At which pressure does the lattice parameter c of Al8C3N4 (R-3m) reach 55.8147 Å, within 0.0500 Å? This question is answered by calculations with PBE in SIESTA 5.4.2. Calculations can be carried out only at the following settings: 0, 2.5, 5 and 10 GPa.

A first calculation is made at 0 GPa. The result is 55.9778 Å.

It is known that pressure usually shortens the lattice parameters. With the present value too high, the search therefore continues with 2.5 GPa, and the result is 55.7129 Å.

The search ends without a setting that meets the tolerance. Between the neighbouring settings 0 GPa and 2.5 GPa the result passes the target of 55.8147 Å, yet both results lie outside the tolerance. The best available is 2.5 GPa, which gives 55.7129 Å, and a straight-line estimate puts the target at about 1.5 GPa.